### A crystal with the wanted density among crystals that contain tantalum

Which of these 11 crystals that contain tantalum has a density of 13.29 g/cm³, within 0.30 g/cm³? I calculated the density one candidate at a time with LDA in VASP.

For reference, the mean atomic mass of each candidate, known beforehand:

```
candidate	structure	mean atomic mass (u)
Ti2TaRu3	P4/mmm	96.65
TiTaWMo	Cmm2	127.15
Hf3Ta2Ga3	P6_3/mcm	138.32
TaPbSeS	P31m	124.80
TaInSn2O6	P4/mmm	62.92
Ta2N	R-3m	125.30
Ta2NbC3	P-3m1	81.81
TaSi5C6	P3m1	32.79
Ca2TaAlO6	I4/m	38.41
LaYTa2O8	P2	59.81
TaCrWC	P-6m2	107.20
```

Earlier results for crystals that contain tantalum show that those with a higher mean atomic mass mostly have a higher density as well. That guides which candidate to try.

Ti2TaRu3 goes first and comes out at 11.25 g/cm³.

The result is below the target, so the next candidate should have a higher mean atomic mass. TaPbSeS has 124.80 u and comes out at 9.45 g/cm³.

With TaPbSeS, the result moved off target despite its mean atomic mass. The search goes on. A crystal with a higher mean atomic mass was needed after this low value, and Hf3Ta2Ga3, at 138.32 u, was calculated, giving 13.16 g/cm³.

This crystal fits the target of 13.29 g/cm³. The search ends here.